Search over thickness of a film with (100) faces for a chosen density of states near the Fermi level in VNi2 (Immm)

Aim: find the thickness of a film with (100) faces at which VNi2 (Immm) has a density of states near the Fermi level of 1.28 states/eV per atom, within 0.03 states/eV per atom. Calculations with r2SCAN in VASP 6.6.1. Runs can be set up at 3.7, 5, 6.2 and 7.5 Å. Intermediate settings are not possible.

Starting at 7.5 Å, the result is 0.97 states/eV per atom.

The starting setting was the end of the available range, and its value was too low. The search can move in one direction only. Next: 5 Å, giving 1.30 states/eV per atom.

The target was 1.28 states/eV per atom, and this result is within tolerance. Done.